At which pressure does the lattice parameter b of ZrHfGa2P4F2 (Imm2) come to 14.71 Å, to within 0.01 Å? Calculations with PET-OMAD-S+D3(BJ) in UPET are used to answer this. Calculations are available only at the following settings: 0, 2, 4 and 6 GPa.

A first calculation at 2 GPa returns 14.67 Å. So far the result is too low. It is known that pressure usually shortens the lattice parameters. The search therefore moves to 0 GPa, which yields 14.71 Å. With this result inside the tolerance, the search is complete after two runs.